For Si3C (R3m), I searched for the biaxial strain in the (0001) plane that gives a mean nearest-neighbour distance of 2.024 Å, within 0.001 Å. The runs used PBE in GPAW. The settings available to me are -2.4, -1.2, 0, +1.2 and +2.4 %, and nothing in between.

The first run, at 0 %, gives 2.034 Å. The current value is too high. The relevant fact here is that stretching a crystal usually moves its atoms apart. Following it, the next setting is -2.4 %. That run gives 2.024 Å. This one is within the tolerance. The search is finished.